Electron affinity among films that contain chlorine

The question here is which of 11 films that contain chlorine reaches an electron affinity of 1.96 eV, give or take 0.10 eV. We calculated the electron affinity one candidate at a time, using PBEsol in GPAW 26.7.0. The table below lists the mean nearest-neighbour distance of each candidate, taken from earlier calculations.

| candidate | crystal structure | film | mean nearest-neighbour distance (Å) |
|---|---|---|---|
| Cs2TiCl6(111) | Fm-3m | 11.8 Å | 2.609 |
| SrCl2(111) | fluorite | 4.0 Å | 3.020 |
| CuCl(110) | zinc blende | 5.6 Å | 2.254 |
| TlBiCl4(010) | Cmmm | 5.1 Å | 2.769 |
| NaCl(001) | rock salt | 5.6 Å | 2.766 |
| Cs2GeCl6(111) | Fm-3m | 17.7 Å | 2.593 |
| ZnCdNCl(11-20) | R3m | 5.2 Å | 2.059 |
| BaSrCl4(101) | P4/mmm | 4.1 Å | 3.035 |
| Cs2NaInCl6(110) | Fm-3m | 11.1 Å | 2.733 |
| KFeCl3(001) | Pnma | 14.2 Å | 2.533 |
| Cs2BrCl(11-20) | R-3m | 10.0 Å | 3.372 |

Among films that contain chlorine, earlier results show that a smaller electron affinity is mostly found where the mean nearest-neighbour distance is larger. This guided our choice.

First we calculated TlBiCl4(010): 4.26 eV.

The value is above the target, so we picked Cs2BrCl(11-20), which has a larger mean nearest-neighbour distance (3.372 Å). Its result is 1.34 eV.

This is lower than we want, so we went to BaSrCl4(101), whose mean nearest-neighbour distance of 3.035 Å is smaller. We get 2.02 eV.

So this is the crystal we were looking for.